The volume per atom of InCu7O4 (C2/m) should come to 14.40 Å³ (tolerance 0.01 Å³). The biaxial strain in the (001) plane is varied, and each setting is calculated with MACE-MPA-0 in MACE 0.3.16. The available settings are -3, -2, -1 and 0 %, and no others can be run.

Starting at 0 %, the calculation gives 14.44 Å³. Stretching a crystal usually gives it more volume. With the value too high, that points to -2 % as the next setting. Result: 14.31 Å³. On a linear estimate the target lies at about -0.6 %. The closest setting that can be run is -1 %: 14.38 Å³. Neighbouring settings -1 % and 0 % bracket 14.40 Å³, and neither result is within the tolerance. So no setting is found. -1 % comes closest with 14.38 Å³. Interpolating linearly gives about -0.7 % for the target.